The aim is to identify, among 15 chlorine-doped crystals, one with a change in volume per atom of 8.36 % (within 0.30 %), calculating candidates one after another with PBEsol in the unnamed code. Listed below is the distance to the site's neighbours for each candidate, as known from earlier calculations.

| candidate | crystal structure | defect | mean distance to neighbours (Å) |
|---|---|---|---|
| GeO2 | P4_2/mnm | Cl-doped, cell of 24 atoms | 2.28 |
| AlAgTe2 | I-42d | Cl-doped, cell of 32 atoms | 2.91 |
| Mg2Pb4Se3S3 | Cm | Cl-doped, cell of 24 atoms | 3.07 |
| Hf5Te4 | I4/m | Cl-doped, cell of 27 atoms | 2.77 |
| MgHgTe2 | I-42d | Cl-doped, cell of 40 atoms | 3.06 |
| PbSbS2Br | C2/m | Cl-doped, cell of 30 atoms | 2.96 |
| Sb4Te5Se | P1 | Cl-doped, cell of 40 atoms | 2.94 |
| HgSe | zinc blende | Cl-doped, cell of 32 atoms | 2.90 |
| Hf3CN2 | Immm | Cl-doped, cell of 30 atoms | 2.50 |
| GaInS2 | Pmn2_1 | Cl-doped, cell of 32 atoms | 2.69 |
| Cd7HgTe2Se6 | Amm2 | Cl-doped, cell of 32 atoms | 2.81 |
| MgPt5P | P4/mmm | Cl-doped, cell of 28 atoms | 2.50 |
| Li3AsO4 | Pmn2_1 | Cl-doped, cell of 32 atoms | 2.32 |
| Cu2HgGeS4 | Pmn2_1 | Cl-doped, cell of 32 atoms | 2.58 |
| KNbO3 | Amm2 | Cl-doped, cell of 40 atoms | 2.48 |

The choice of candidates was guided by earlier results for chlorine-doped crystals, in which those with a larger distance to the site's neighbours mostly show a smaller change in volume per atom.

Calculation starts with Cl-doped Li3AsO4, which gives 5.50 %. Since the value is below the target, the next choice is Cl-doped GeO2, whose distance to the site's neighbours is smaller at 2.28 Å. The result is 8.51 %. Hence this crystal is the one being looked for, and no further candidates need to be examined.